### Searching among crystals of space group P4/mmm that contain ruthenium for a given mean nearest-neighbour distance

The target is a mean nearest-neighbour distance of 2.6504 Å, within 0.0100 Å, among 11 crystals of space group P4/mmm that contain ruthenium. Each candidate is calculated separately with LDA in SIESTA 5.4.2.

Known values of mean atomic mass for the candidates:

| candidate | mean atomic mass (u) |
|---|---|
| Co2PtRuSi8 | 53.22 |
| TiTaRu2 | 107.74 |
| Al3Cu2Ru | 51.52 |
| Co2NiRuSi8 | 41.86 |
| Al3Rh2Ru | 64.64 |
| Al3Co2Ru | 49.98 |
| RuW | 142.45 |
| RhRu | 101.99 |
| Al5RuW2 | 75.46 |
| Co2PdRuSi8 | 45.84 |
| Al2CuRu | 54.64 |

In earlier results for crystals of space group P4/mmm that contain ruthenium, mean atomic mass and mean nearest-neighbour distance mostly rise together, a higher mean atomic mass coming with a larger mean nearest-neighbour distance. The next candidate is chosen accordingly.

The search starts with RuW: 2.7147 Å. The value is too high, so TiTaRu2 is tried next for its lower mean atomic mass of 107.74 u. It gives 2.6436 Å. The search therefore ends here with the crystal sought.